At what biaxial strain in the (100) plane does the volume per atom of Si7Ge8Sn (Pm) reach 22.657 Å³, within 0.060 Å³? We answer this with PBEsol calculations in VASP 6.6.1. We can carry out calculations at -2, -1, 0, +1 and +2 %, and at no other settings.

A first calculation at 0 % yields 22.045 Å³. Because stretching a crystal usually gives it more volume, a result that is too low calls for a move towards +2 %. That run gives 22.647 Å³. That falls within the tolerance, which ends the search after two runs.